**Selection of a crystal with a given formation energy from crystals of three elements**

The task is to find, among 12 crystals of three elements, one whose formation energy equals -0.396 eV/atom within 0.060 eV/atom. Each candidate is calculated in turn with the unnamed plane-wave code at the PBE level. For each candidate, the mean nearest-neighbour distance from earlier calculations is given in the table below.

```
candidate,mean nearest-neighbour distance (Å)
Fe2WB3 (Amm2),2.00
TaSiGe (I4mm),2.73
MgGa2As2 (R-3m),2.58
Ni3Ag2Ru5 (Cmmm),2.58
AlGa3O6 (Cm),1.85
Ag4BrCl3 (Pm-3m),2.84
SrRuO3 (cubic perovskite),2.15
Na3CuCl4 (P-43m),2.50
Hf3Si3N8 (P-6),1.84
GaIn4As5 (Imm2),2.60
Zr2Nb4C3 (C2/m),2.21
Cr2MoSi6 (C222),2.48
```

For crystals of three elements, a higher formation energy has mostly been found together with a larger mean nearest-neighbour distance in earlier results, and candidates are chosen on this basis.

For Hf3Si3N8, the first candidate, a formation energy of -1.096 eV/atom is calculated. Since the result is too low, a larger mean nearest-neighbour distance is required. The candidate Zr2Nb4C3 (2.21 Å) gives -0.552 eV/atom. As the value lies below the target, Cr2MoSi6 is selected, having a larger mean nearest-neighbour distance of 2.48 Å. It gives -0.373 eV/atom. The target, -0.396 eV/atom, is met by this crystal, which is therefore the one sought.